Among 12 films with (111) faces, we seek one whose work function is 4.938 eV, within 0.060 eV. Calculations with r2SCAN in VASP check the candidates one at a time.

For each candidate, the mean nearest-neighbour distance comes from earlier calculations. They are listed here.

```
candidate,crystal structure,film,mean nearest-neighbour distance (Å)
CdPt3(111),Cu3Au type,11.5 Å,2.7990
Th3Y(111),Cu3Au type,8.6 Å,3.4942
YGa3(111),Cu3Au type,7.3 Å,2.8800
CoSi2(111),fluorite,18.4 Å,2.2907
InAg3(111),Cu3Au type,4.8 Å,2.9585
IrSi2(111),fluorite,16.4 Å,2.4342
Ru2P(111),antifluorite,6.3 Å,2.3653
SrCa3(111),Cu3Au type,9.7 Å,3.9641
TiNi3(111),Cu3Au type,4.1 Å,2.4093
Ni(111),fcc,10.2 Å,2.4461
Cu3Pt(111),Cu3Au type,10.6 Å,2.5829
AgAu3(111),Cu3Au type,9.4 Å,2.8942
```

The choice follows a trend seen in earlier results for films with (111) faces. In these crystals, the work function mostly falls as the mean nearest-neighbour distance rises. A larger mean nearest-neighbour distance usually means a smaller work function.

For IrSi2(111), the first candidate, the work function is 5.105 eV.

Too high. Cu3Pt(111) has a larger mean nearest-neighbour distance, namely 2.5829 Å, so it comes next. It gives 5.017 eV.

A straight line through the last two results puts the target at a mean nearest-neighbour distance of about 2.7164 Å. Of the crystals left, CdPt3(111) comes closest, at 2.7990 Å. It gives 4.987 eV.

So the search has found its crystal. It took three runs.